We search 11 crystals of space group R3m for one with a degree of spin polarisation near the Fermi level of 16 %, within 3 %. One candidate at a time is calculated with SCAN in VASP. The structures used here are not relaxed with the same method. They were relaxed earlier with PBEsol.

The mean atomic mass is known for all candidates and is given below.

```json
[
  {"candidate": "Fe2AsBr", "mean atomic mass (u)": 66.63},
  {"candidate": "Co2Pt2SnSb", "mean atomic mass (u)": 124.75},
  {"candidate": "Mn2Pt2SnSb", "mean atomic mass (u)": 123.42},
  {"candidate": "ScFeO3", "mean atomic mass (u)": 29.76},
  {"candidate": "Fe2AsCl", "mean atomic mass (u)": 55.52},
  {"candidate": "Pt2Re2SnSb", "mean atomic mass (u)": 167.18},
  {"candidate": "GaInCuO4", "mean atomic mass (u)": 44.58},
  {"candidate": "Cr2Pt2SnSb", "mean atomic mass (u)": 122.44},
  {"candidate": "Fe2AsI", "mean atomic mass (u)": 78.38},
  {"candidate": "Co2NiCu", "mean atomic mass (u)": 60.03},
  {"candidate": "TiCrCN", "mean atomic mass (u)": 31.47}
]
```

For crystals of space group R3m, earlier results give a useful rule: when the mean atomic mass is higher, the degree of spin polarisation near the Fermi level is mostly lower. The choice below follows this rule.

1. First, Fe2AsI is calculated. The result is a degree of spin polarisation near the Fermi level of 37 %.
2. This is too high, so the next candidate should have a higher mean atomic mass. We take Cr2Pt2SnSb, whose mean atomic mass is 122.44 u. It gives 36 %.
3. The result is above the target. The next choice is a crystal with a higher mean atomic mass: Pt2Re2SnSb, at 167.18 u. It gives 5 %.
4. The value is short of the target, so a crystal with a lower mean atomic mass comes next. For Co2Pt2SnSb, with 124.75 u, the result is 18 %.

No further crystals need to be checked, because this result is within the tolerance. This crystal is the one that was looked for.